### Finding the share of Co replaced by Al that gives LiCoO2 (R-3m) a chosen band gap

We want the band gap of LiCoO2 (R-3m) at 1.736 eV, within 0.100 eV. Calculations with PBE in CP2K tell us which share of Co replaced by Al achieves this. PBEsol supplies the relaxed structures on which these calculations rest. The answer has to come from a fixed set of settings, because runs are possible only at 0, 33.3, 66.7 and 100 %.

At 100 %, our first run yields 6.419 eV. Our first choice is the setting at one end of the range, and the result is too high. Only one side is left to search. We continue with 66.7 %, which gives 1.722 eV. With this value inside the tolerance, the search is complete after two runs. Interpolating between the runs, we would reach exactly 1.736 eV at about 66.8 %.